Which of 9 crystals that contain gallium has a minimum direct gap of 1.874 eV, within 0.090 eV? Runs with PBE in SIESTA test one candidate at a time. The table gives the known mean atomic mass of each candidate.

| candidate | mean atomic mass (u) |
|---|---|
| AlGaInP3 (Cm) | 51 |
| YScGaN3 (P3m1) | 41 |
| GaF3 (R-3c) | 32 |
| Sc2AlGaO6 (Cm) | 28 |
| YGaN2 (P3m1) | 47 |
| AlGaInN3 (P2_1) | 42 |
| GaB3As4 (R3m) | 50 |
| Ga5AsP4 (I-4m2) | 55 |
| YAl2Ga2N5 (Cm) | 35 |

The choice uses a trend seen before in crystals that contain gallium. Crystals of this kind with a higher mean atomic mass mostly have a smaller minimum direct gap. Run 1 is for AlGaInN3. It gives 1.588 eV. Too low. So the next candidate has a lower mean atomic mass. This is YScGaN3, at 41 u. Result: 1.820 eV. This crystal meets the target. The search is complete.